Finding the biaxial strain in the (001) plane that gives CsRbO (half-Heusler) a desired band gap

The question here is at which biaxial strain in the (001) plane the band gap of CsRbO (half-Heusler) reaches 2.751 eV, within 0.004 eV. Calculations with G0W0@PBEsol in VASP are used to answer it. The crystal structures had been relaxed beforehand with PBEsol. Calculations are available only at the following settings: -1.5, -1, -0.5 and 0 %.

A first calculation at 0 % yields 2.719 eV. The opening run was placed at the edge of the range of settings. Its result fell short of the target, which leaves only the settings on one side to explore. Moving to -1 % gives 2.777 eV. Following a straight line through the previous two results leads to about -0.55 %, so the next run is at -0.5 %. It gives 2.750 eV. This is within the tolerance, so the search ends here after three runs.